The aim of this search is to find which of 11 films with (11-20) faces has an electron affinity of 3.738 eV, within 0.050 eV. The electron affinity is calculated with HSE06@PBE in GPAW 26.7.0 for one candidate at a time. The crystal structures were not relaxed with the method used for the properties but, in a preceding step, with PBEsol. For each candidate, the band gap is already known from earlier calculations. These values are listed below.

| candidate | crystal structure | film | band gap (eV) |
|---|---|---|---|
| SrZnCdAs2(11-20) | P3m1 | 4.3 Å | 1.67 |
| NaInS2(11-20) | R-3m | 5.7 Å | 2.43 |
| LiYS2(11-20) | R-3m | 7.7 Å | 3.32 |
| Zn5Cd3Sn2O10(11-20) | – | 8 Å, Sn at the surface | 2.18 |
| Si(11-20) | P6_3/mmc | 5.7 Å, H-capped | 2.89 |
| CdTe(11-20) | wurtzite | 6.9 Å | 2.55 |
| Si3Sn(11-20) | R3m | 6.0 Å, H-capped | 2.08 |
| YAlO3(11-20) | R-3c | 7.9 Å | 5.66 |
| Al2InAsP2(11-20) | P3m1 | 4.0 Å | 2.74 |
| AgBiS2(11-20) | R-3m | 8.0 Å | 1.46 |
| Zn3Te2Se(11-20) | P3m1 | 8.4 Å | 2.61 |

Earlier results suggest a useful rule for films with (11-20) faces: where the band gap is larger, the electron affinity is mostly smaller. The search followed this rule in choosing candidates.

The first candidate is SrZnCdAs2(11-20), and its electron affinity comes out as 3.032 eV.

As this is below the target, the next candidate is AgBiS2(11-20), whose band gap of 1.46 eV is smaller. Its calculation yields 3.704 eV.

This crystal is therefore the one that was sought, found after two runs.